The task is to find, among 12 crystals that contain antimony, a crystal whose density is 4.2 g/cm³ to within 0.2 g/cm³. Each candidate is calculated in turn with PET-OMat-S, using UPET. To guide the choice, the table below lists the mean atomic mass of each candidate, which is already known.

```
candidate	structure	mean atomic mass (u)
Ti3Sn2Sb2	C2/m	89.22
Ga4In4BiSb3As4	R3m	100.76
ScGaSb2	C222_1	89.55
Al2SbP	P-4m2	51.67
AlB3Sb4	Amm2	68.31
LuPdSb	half-Heusler	134.38
Al5In2Sb5P2	Cm	73.95
AgSbO3	R-3	55.53
GaSbP2	P-4m2	63.36
GaAlSb2	P-4m2	85.06
Cu2BiSb	P-6m2	114.46
BiSb	wurtzite	165.37
```

Earlier results for crystals that contain antimony show that those with a higher mean atomic mass mostly have a higher density, and we use this to guide the choice of candidates.

We start with BiSb, whose density comes out as 6.6 g/cm³. Since we are above the target, the next candidate should have a lower mean atomic mass. We choose Cu2BiSb, whose mean atomic mass is 114.46 u, and get 9.2 g/cm³. The result for Cu2BiSb moved away from the target, against the rule of thumb, so the mean atomic mass is not all that counts. We continue the search. Since we are above the target, the next candidate should have a lower mean atomic mass. We choose Al2SbP, whose mean atomic mass is 51.67 u, and get 3.4 g/cm³. A straight line through the last two results puts the target at a mean atomic mass of about 60.33 u. Nearest remaining: GaSbP2 (63.36 u), which gives 4.2 g/cm³. This crystal is therefore the one we were looking for, and the search ends here.